## Locating a crystal with a specified mean nearest-neighbour distance among crystals of four elements

This workflow searches 10 crystals of four elements for a mean nearest-neighbour distance of 2.034 Å, accepting results within 0.030 Å. Each candidate is calculated in turn with LDA in SIESTA. Each candidate's mean atomic mass has already been determined and is shown in the following table.

| candidate | structure | mean atomic mass (u) |
|---|---|---|
| TaWSe2S2 | P3m1 | 97.81 |
| BiAsTe2Se | R3m | 123.61 |
| NbW3Se4S4 | Pm | 90.71 |
| HfTaW2N4 | Cm | 97.89 |
| ZrV5CN5 | P3m1 | 35.66 |
| CdAg2GeTe4 | I-42m | 113.90 |
| SrAg3AuSb2 | R3m | 121.67 |
| Mg2In2HgSi | Pm | 84.49 |
| Al2CuGeS5 | P3m1 | 38.94 |
| MgZn5Te5S | P3m1 | 85.11 |

Among crystals of four elements, a higher mean atomic mass has mostly gone with a larger mean nearest-neighbour distance in earlier results. The search uses this to decide which candidate to try.

First, NbW3Se4S4 is calculated, giving 2.443 Å.

Too high. The next choice is Al2CuGeS5, whose mean atomic mass of 38.94 u is lower, and it yields 2.394 Å.

The result lies above the target. We therefore move to a lower mean atomic mass and try ZrV5CN5 (35.66 u), which gives 2.045 Å.

With 2.045 Å, ZrV5CN5 is within tolerance of the target. In total, three runs were needed.